The question is at which pressure the minimum direct gap of Al3GaIn2N6 (P3m1) reaches 1.045 eV, within 0.008 eV. I answered it with PBE calculations in VASP 6.6.1. The settings available are 0, 2.5, 5 and 10 GPa. No other values can be run.

The first run, at 0 GPa, gives 1.005 eV. The first run already used the setting at the end of the range, and the value came out too low. That leaves only the settings on one side to try, so the next run was 5 GPa. It gave 1.090 eV. Fitting a straight line to the last two runs suggests 2.4 GPa. The closest setting on offer is 2.5 GPa, and the result is 1.050 eV. That is within the tolerance, so the search stops here.